Which of 12 crystals that contain nickel has an elastic constant C11 of 203.24 GPa, within 7.00 GPa? The elastic constant C11 is calculated for one candidate at a time. The calculations use MACE-MPA-0 in MACE 0.3.16. Each candidate's formation energy comes from an earlier calculation. The table gathers these values.

| candidate | formation energy (eV/atom) |
|---|---|
| TiAlNiRu (P4mm) | −0.65 |
| VCoNiSi6 (I4mm) | −0.30 |
| Al5NiPt2Ru2 (P4mm) | −0.80 |
| GdAl3Ni (I4mm) | −0.57 |
| Al4Ni5Cu (P4/mmm) | −0.54 |
| TaNi2Si2 (I4/mmm) | −0.49 |
| Fe2Ni9Pt (P4/mmm) | −0.08 |
| Hf2AlNi2 (P4/mbm) | −0.58 |
| Fe2Ni3Pt2 (I4/mmm) | −0.06 |
| Ni2AuSn (P4/mmm) | −0.09 |
| NiWSi2 (P4/mmm) | −0.18 |
| NiRu (P4/mmm) | 0.18 |

For crystals that contain nickel, earlier results link two properties. When the formation energy is higher, the elastic constant C11 is mostly higher. The search follows this trend.

The first candidate is Fe2Ni9Pt. Its elastic constant C11 comes out at 292.97 GPa. Too high. The next candidate needs a lower formation energy. That is TaNi2Si2, at −0.49 eV/atom. Its result is 184.09 GPa. Too low. The next candidate needs a higher formation energy. That is VCoNiSi6, at −0.30 eV/atom. Its result is 200.29 GPa. This is the crystal we were looking for.